Zn2Cd2HgS5 (R3m): setting the density by varying the biaxial strain in the (0001) plane

A density of 5.067 g/cm³, within 0.009 g/cm³, is targeted for Zn2Cd2HgS5 (R3m) by varying the biaxial strain in the (0001) plane. All runs were made in CP2K with PBEsol. Calculations can be carried out at 0, +1, +2 and +3 % only.

The initial run was done at 0 % and yields 5.192 g/cm³. The value so far is too high. Since stretching a crystal usually lowers its density, the next run uses +1 %, which gives 5.128 g/cm³. A linear estimate from the last two runs puts the target at about +2.0 %. The closest setting available, +2 %, was used and gives 5.073 g/cm³. The target of 5.067 g/cm³ is thus met within tolerance, and the search stops here.